This search looks for the biaxial strain in the (010) plane that brings the mean nearest-neighbour distance of GeSn3O8 (C2/m) to 2.0077 Å, to within 0.0008 Å, using PET-OMat-S in UPET 0.3.1. Because runs can only be performed at 0, +1.5, +3 and +4.5 %, the question comes down to choosing among these settings.

To begin with, a run at 0 % gives 1.9909 Å. It is known that stretching a crystal usually moves its atoms apart. Since the value found so far is too low, the search shifts accordingly to +1.5 %, where the result is 1.9996 Å. Fitting a straight line to the last two points puts the target near +2.9 %. At +3 %, the nearest setting available, the result is 2.0080 Å. This is within the tolerance of the target value, so no further runs are needed.